For GaInSeS (R3m), the band gap depends on the strain along [11-20] under uniaxial stress. We look for the setting that gives 1.109 eV, within 0.020 eV, using PBE+D3 in GPAW. A different method, r2SCAN+D3(BJ), was used to relax the structures first. Runs can only be made at -3, -1.5, 0, +1.5 and +3 %.

At +3 %, the starting point, the value comes out as 0.627 eV. The opening run, at one extreme of the settings, fell short of the target. Because of this, only settings on one side are left. We try 0 % next and obtain 0.878 eV.

A straight line through the last two runs reaches the target at about -2.8 %. The nearest available setting is -3 %, which gives 1.103 eV. This meets the target of 1.109 eV within the tolerance. The search took three runs.